At which biaxial strain in the (001) plane does the density of Cu5AuSn4Bi2 (Cm) come to 9.670 g/cm³, within 0.010 g/cm³? Calculations with r2SCAN in VASP 6.6.1 are used to answer this. Runs can be performed at -2.25, -1.5, -0.75 and 0 %, and at no other setting.

Starting at 0 %, the calculation returns 9.578 g/cm³.

It is known that stretching a crystal usually lowers its density. As the value was too low, the search moved to −1.5 %, and the result was 9.751 g/cm³.

A straight line through the last two runs reaches the target at about −0.80 %. The nearest available setting is −0.75 %, which gives 9.666 g/cm³.

This meets the target within the tolerance. In total, three runs were needed.